The aim is to find the share of In replaced by Ga at which the volume per atom of In2AsN (Pmn2_1) reaches 18.6 Å³, within 0.2 Å³. This is determined by calculations with PBE in VASP. Runs can be performed at 0, 25, 50, 75 and 100 %, and at no other setting.

The first run, at 50 %, gives 19.3 Å³. Being too high, and with the direction not yet known from one run, the result calls for a second run at 75 %. This gives 18.2 Å³. The search ends without a match. The settings 50 % and 75 % are adjacent, and their results bracket the target of 18.6 Å³, yet both fall outside the tolerance. The closest result, 18.2 Å³, belongs to 75 %. A straight line between the two results meets the target at approximately 66 %.